### Matching a target density within crystals that contain nitrogen

Find one of 10 crystals that contain nitrogen whose density is 2.939 g/cm³, within 0.300 g/cm³. You compute the candidates one after another using r2SCAN+rVV10 in VASP 6.6.1. For each candidate you already know the mean atomic mass, as listed here.

```
candidate        mean atomic mass (u)
As3N5 (Imm2)                    36.85
Al2B4PN5 (P3m1)                 16.52
Cu2NF (P-4m2)                   40.02
AlGa5N6 (R3)                    38.30
YAlGa2N4 (P2/m)                 38.92
ZrHf2C2N (P3m1)                 81.04
TaRuN (P4/nmm)                  98.68
Zr3N4 (I-43d)                   47.10
AlBN2 (Pmm2)                    16.45
LaSc3N4 (P-43m)                 41.23
```

Past results for crystals that contain nitrogen guide the search. In these crystals a higher mean atomic mass mostly means a higher density.

1. LaSc3N4 comes first, with a density of 4.255 g/cm³.
2. That is too high, so the next candidate has a lower mean atomic mass: As3N5, with 36.85 u. It gives 5.482 g/cm³.
3. Contrary to the rule, As3N5 moves away from the target. So the mean atomic mass is only part of the picture, and the search goes on. Since the value exceeds the target, Al2B4PN5 comes next, with a lower mean atomic mass of 16.52 u. It gives 2.948 g/cm³.

That matches the target of 2.939 g/cm³, and the search ends after three runs.